### Ir (fcc): strain along [001] under uniaxial stress required for a given electron mean free path at 300 K

The strain along [001] under uniaxial stress at which the electron mean free path at 300 K of Ir (fcc) equals 8.23 nm, to within 0.06 nm, is found by calculations in the unnamed plane-wave code with r2SCAN. The set of settings for which results can be obtained is limited to 0, +1.2, +2.4 and +3.6 %.

At 0 %, the first run yields 8.50 nm. The first run lies at a limit of the range, and its result is too high. Only one direction is left. The run at +2.4 % gives 7.84 nm. The linear estimate from the last two runs is about +1.0 %. The next run is at the nearest setting, +1.2 %, and gives 8.22 nm. The deviation from the target 8.23 nm is within the tolerance. The search ends here.